## Target density of Ni3Ge (Cu3Au type): search over pressure

Runs with PBEsol in VASP 6.6.1 determine at which pressure the density of Ni3Ge (Cu3Au type) comes to 9.737 g/cm³, within 0.020 g/cm³. The settings open to calculation are 0, 2, 4, 6 and 8 GPa, and no others.

First run at 0 GPa: 9.422 g/cm³. The current value is too low. It is known that pressure raises the density. The next setting is therefore 4 GPa, giving 9.590 g/cm³. The last two runs, joined by a straight line, put the target at about 7.5 GPa. The run at 8 GPa, nearest available, gives 9.748 g/cm³. This meets the target within the tolerance. The search ends after three runs.